## Tuning the density of GaIn3Se3S (P3m1) by biaxial strain in the (0001) plane

For GaIn3Se3S (P3m1), the question was at which biaxial strain in the (0001) plane its density would equal 5.30 g/cm³, to within 0.01 g/cm³. Runs with r2SCAN+D3(BJ) in VASP were made to answer it. Runs were possible at -2, -1, 0, +1 and +2 % and at no intermediate or further settings.

The first value obtained, at 0 %, was 5.15 g/cm³.

The result up to this point had been too low. As stretching a crystal usually lowers its density, -2 % lay on the side that should correct this, and it gave 5.30 g/cm³. This was within the tolerance, and the search ended there.